### Searching crystals of three elements for a crystal with a chosen formation energy

Which of 14 crystals of three elements has a formation energy of -2.90 eV/atom, within 0.10 eV/atom? To find out, the formation energy is calculated with MACE-MPA-0+D3(BJ) in MACE, one candidate at a time.

For every candidate, the mean atomic mass is known in advance and given in the following table.

```
candidate  structure  mean atomic mass (u)
MgH2O2         P-3m1                  11.7
MgCO3           R-3c                  16.9
BeSnAs2          R3m                  69.4
ZrTiSe4       P2_1/m                  75.8
La5YO9          P3m1                  61.8
Ti3GeO8         Cmmm                  28.7
Zn3Te2S       Cmc2_1                  80.6
In2TeSe           Cm                 109.1
ZrZnO3           R3c                  40.9
Mg3ZnO4          R3m                  25.3
TiSi3O8         P3m1                  21.7
La4S5O            Cm                  73.2
CdSnO2          Imma                  65.8
GaInSe2         P3m1                  85.6
```

For crystals of three elements, previous calculations show that those with a higher mean atomic mass usually also have a higher formation energy, and the search makes use of this trend.

For ZrZnO3, the first crystal tried, the result is -2.70 eV/atom. Being too high, the result points towards a lower mean atomic mass, so Ti3GeO8 is tried next. Its mean atomic mass is 28.7 u, and it yields -2.87 eV/atom. That falls inside the tolerance, so this is the crystal the search set out to find.